### Ni2HN (P-4m2): pressure required for a specified density

Target: a density of 7.06 g/cm³ for Ni2HN (P-4m2), within 0.03 g/cm³. Setting varied: pressure. Each run is calculated with PBE in SIESTA 5.4.2. Runs are available only at the following settings: 0, 4, 8 and 16 GPa.

At 0 GPa, the first run yields 6.52 g/cm³. The result is too low, and because pressure raises the density, the search moves to 8 GPa. This run gives 6.83 g/cm³. Drawing a straight line through the last two results puts the target near 13.9 GPa. The next run uses 16 GPa and gives 7.06 g/cm³. That lies within the tolerance, which ends the search.